Searching crystals of space group P4/mmm for a chosen volume per atom

Among 10 crystals of space group P4/mmm, we look for one with a volume per atom of 10.38 Å³, to within 0.70 Å³. Each candidate is calculated in turn with LDA, using GPAW. For every candidate we already have the mean atomic mass, and the table gives it.

```
candidate   mean atomic mass (u)
Al6CuAg                     41.7
TiGaN2                      36.4
Cs2AgBiBr6                 106.2
AgSe3                       86.2
LaPbB12                     34.0
RbZn4As3                    71.5
TiTaPb2O6                   73.9
ZrNbN2                      53.0
CaNbSO2                     39.4
SnPb                       163.0
```

For crystals of space group P4/mmm, earlier results suggest that where the mean atomic mass is higher, the volume per atom is mostly larger as well. That points us toward the next candidate.

1. The search begins with Cs2AgBiBr6, whose volume per atom turns out to be 34.02 Å³.
2. Too high. The next candidate, LaPbB12, has a lower mean atomic mass of 34.0 u and gives 10.06 Å³.

This is the crystal we were looking for, and the search ends here.